Target: a mean nearest-neighbour distance of 1.76 Å for CaSeO3 (Pnma), within 0.01 Å. Parameter: share of Se replaced by S. Method: PBE in VASP. Runs are limited to 0, 25, 50, 75 and 100 %.

Run 1 at 25 % gives 1.83 Å. The result exceeds the target. A second run at 0 %, needed to establish the direction, yields 1.87 Å. The linear estimate is 69 %. The next run is therefore at 75 %, and it gives 1.75 Å. This is within the tolerance, and the search ends.